At which biaxial strain in the (001) plane does the band gap of CaCO3 (Ama2) come to 4.599 eV, within 0.009 eV? I used PBE+D3(BJ) calculations in CP2K 2026.2 to find out. Before the calculations, the crystal structures had been relaxed with PBE. My runs can be set up at -1, 0, +1 and +2 % and nowhere else.

My first run was at -1 %, and the result is 4.526 eV. My first run used a setting at one end of the range, and its value came out too low. That leaves only the settings on one side, so I ran +1 % next. It gives 4.665 eV. Drawing a straight line through the last two points puts the target at about +0.1 %. At 0 %, the closest available setting, the result is 4.599 eV. I accepted this value, since it lies within the tolerance, and made no further runs.